Search among crystals that contain sodium for a given density

Among 14 crystals that contain sodium, one with a density of 6.024 g/cm³, within 0.100 g/cm³, is sought. Each candidate gets its own PET-MAD-S 1.6 calculation in UPET.

The mean atomic mass is already known for every candidate and is listed below.

| candidate | mean atomic mass (u) |
|---|---|
| NaHgP (P6_3mc) | 84.9 |
| Na2TlBC2 (P-6m2) | 47.5 |
| Na2GaBC2 (P-6m2) | 25.1 |
| Na2SO4 (Fddd) | 20.3 |
| NaAlO2 (P4_12_12) | 20.5 |
| NaHO (P2_1/m) | 13.3 |
| NaS (CsCl type) | 27.5 |
| Na3LiI4 (R-3m) | 72.9 |
| NaYSe2 (R-3m) | 67.5 |
| Na2PtCl6 (Fm-3m) | 50.4 |
| NaBiTeSe (R3m) | 109.6 |
| Na3I2Cl (P-3m1) | 59.7 |
| Na2Se3 (Cmc2_1) | 56.6 |
| NaSbF6 (R-3) | 32.3 |

Guide for the choice: in earlier results for crystals that contain sodium, mean atomic mass and density mostly rise together, a higher mean atomic mass with a higher density.

First candidate: Na2Se3, with a density of 3.782 g/cm³. Since the value is too low, NaBiTeSe is tried next for its higher mean atomic mass of 109.6 u. It gives 6.062 g/cm³. That matches the target of 6.024 g/cm³ within the tolerance. Search done after two runs.